To find a volume per atom of 27.02 Å³ within 0.50 Å³ among 16 crystals that contain tin, the candidates are calculated one by one with SevenNet-0+D3(BJ) in SevenNet 0.13.0.

The mean atomic mass of each candidate is already known and is listed below.

```
candidate             mean atomic mass (u)
Hf2SiSnO8 (Cmm2)                     52.65
SnSiO4 (Imm2)                        35.13
Hf4SiGeSn2O16 (Pmmm)                 54.50
ZnSnSe2 (R3m)                        85.51
Hf2SiSnO8 (I-4m2)                    52.65
Sr2HfSnO6 (C2/m)                     56.84
TiZn2SnO6 (R3)                       39.33
Be2SiSnN4 (Aem2)                     27.61
CaSn2PbO6 (P4/mmm)                   58.07
Mg4ZnSnO6 (P-3m1)                    31.44
TiSi3Sn2O12 (P2)                     31.20
Hf2SiSnO8 (Pm)                       52.65
Ba2TiSnO6 (P4/mmm)                   53.72
BaAl2SnO6 (R32)                      40.60
Sn3Se4S2 (P-1)                       81.79
Sn3N4 (P6_3/m)                       58.88
```

The choice of candidates is guided by earlier results for crystals that contain tin, in which a higher mean atomic mass mostly coincides with a larger volume per atom. For Hf2SiSnO8 (Cmm2), the first candidate, the calculation gives 11.27 Å³. The result lies below the target. The search therefore moves to ZnSnSe2, whose mean atomic mass is higher at 85.51 u, and obtains 26.92 Å³. This crystal matches the target 27.02 Å³, so the search stops here after two runs.